Calculations with MACE-MPA-0 in MACE 0.3.16 are used to identify which of 8 crystals of space group P-43m has a transverse speed of sound of 1.17 km/s, within 0.20 km/s. The candidates are treated one at a time. Earlier calculations provide the volume per atom for each candidate, as given in the following table.

| candidate | volume per atom (Å³) |
|---|---|
| K4SeS4 | 31.819 |
| Ti3V5Cr16 | 12.956 |
| Zn3CdO4 | 13.446 |
| Ga3In5Au4 | 23.223 |
| SiC7 | 6.831 |
| B4PN3 | 7.618 |
| Ga3In5Ni4 | 18.631 |
| Ga3BAs4 | 21.110 |

For crystals of space group P-43m, earlier results indicate that the transverse speed of sound is mostly lower where the volume per atom is larger. The choice of the next candidate follows this.

1. Starting with Zn3CdO4, the calculation gives a transverse speed of sound of 2.39 km/s.
2. The result lies above the target. Moving to a larger volume per atom, the next candidate is Ga3In5Ni4, at 18.631 Å³, and it gives 1.94 km/s.
3. Since the value is too high, a candidate with a larger volume per atom follows, namely Ga3BAs4 with 21.110 Å³. The calculation gives 2.69 km/s.
4. Against the rule of thumb, Ga3BAs4 lies further from the target than the previous candidate. The volume per atom alone therefore does not determine the result, and the search proceeds. With the value too high, Ga3In5Au4 is chosen next for its larger volume per atom of 23.223 Å³. Its result is 1.23 km/s.

This identifies the crystal sought, after four runs.